Calculations with PBE in Quantum ESPRESSO are used to find the pressure at which the lattice parameter a of BaSr2Hf4PbO12 (I4/mmm) comes to 5.816 Å, to within 0.010 Å. Calculations are available only at 0, 5, 10 and 15 GPa.

A first calculation at 0 GPa yields 5.894 Å. So far the result is too high. It is known that pressure usually shortens the lattice parameters. The search therefore moves to 10 GPa, and the result there is 5.786 Å. A linear estimate from the last two runs places the target at about 7.2 GPa. The run is made at 5 GPa, the nearest available setting, and gives 5.836 Å. Between the neighbouring settings 5 GPa and 10 GPa the result passes through 5.816 Å, but neither setting gives a value within the tolerance. The closest result, 5.836 Å, belongs to 5 GPa. A linear estimate places the target at about 7.0 GPa.